# Finding the share of N replaced by O at which AlN (wurtzite) has a given lattice parameter c

The task is to find the share of N replaced by O at which AlN (wurtzite) has a lattice parameter c of 5.146 Å. A deviation of 0.008 Å is allowed. Each run is a calculation with PBEsol, done in VASP. A calculation is possible at 0, 5.56, 12.5 and 25 %, but at no other setting.

At 12.5 %, the first calculation gives 5.048 Å.

This is too low. One run does not show which way to go. So a second run is made at 25 %. It gives 5.144 Å. This meets the target of 5.146 Å within the tolerance. The search took two runs.